Screening crystals of four elements for a target shear modulus

Here we look for a crystal among 10 crystals of four elements with a shear modulus of 22 GPa, within 2 GPa, calculating the shear modulus with SevenNet-0 in SevenNet 0.13.0 candidate by candidate. Here are the candidates together with their mean nearest-neighbour distance, as found in earlier calculations.

| candidate | structure | mean nearest-neighbour distance (Å) |
|---|---|---|
| TiNbInC | P6_3mc | 2.37 |
| Zr2TaRuO8 | Imm2 | 2.04 |
| KLaSn2O6 | P4/mmm | 2.21 |
| YAlInN3 | P3m1 | 2.26 |
| Ba2TaRuO6 | Fm-3m | 2.20 |
| Ga6Sb2AsP3 | Pm | 2.43 |
| Li2Ga2TeS3 | C2 | 2.39 |
| Sc6AlInN8 | C2/m | 2.19 |
| Si2Sb3AsO14 | P3 | 1.80 |
| ThRbCuS3 | Cmcm | 2.60 |

Earlier results for crystals of four elements show that those with a larger mean nearest-neighbour distance mostly have a lower shear modulus, which helps guide the choice.

1. First up is Sc6AlInN8, with a result of 112 GPa.
2. That is above the target. Next comes ThRbCuS3, with a larger mean nearest-neighbour distance of 2.60 Å, and it gives 12 GPa.
3. That is below the target. Next comes Ga6Sb2AsP3, with a smaller mean nearest-neighbour distance of 2.43 Å, and it gives 22 GPa.

This crystal is within the tolerance, and the search is complete.